To identify which of 12 crystals with the Heusler structure reaches a minimum optical phonon frequency of 148.1 cm⁻¹ within 3.0 cm⁻¹, the minimum optical phonon frequency is calculated candidate by candidate with PBEsol as implemented in VASP. As a starting point, the volume per atom of each candidate, as determined in earlier calculations, is shown below.

| candidate | volume per atom (Å³) |
|---|---|
| AlNiRu2 | 12.6 |
| TiInAu2 | 17.6 |
| CsK2Bi | 41.2 |
| Li2CuBi | 16.4 |
| ZrInAu2 | 18.9 |
| Sr2AuP | 25.5 |
| Mg2AuAs | 18.3 |
| ZnCu2Ge | 13.3 |
| MgCu2Ge | 14.0 |
| CdAg2Au | 17.4 |
| MgZn2Cu | 14.2 |
| HfInAu2 | 18.7 |

For crystals with the Heusler structure, it is known from earlier results that the minimum optical phonon frequency is mostly lower where the volume per atom is larger. This relation served as a guide in the search.

For CsK2Bi, the first crystal calculated, the minimum optical phonon frequency comes out as 41.1 cm⁻¹.

The result lies below the target. Accordingly, MgZn2Cu, whose volume per atom of 14.2 Å³ is smaller, is calculated next and gives 128.8 cm⁻¹.

To raise the result, a crystal with a smaller volume per atom is selected: AlNiRu2 (12.6 Å³). Its calculation yields 148.3 cm⁻¹.

This crystal is therefore the one that was sought, and the search was concluded after three runs.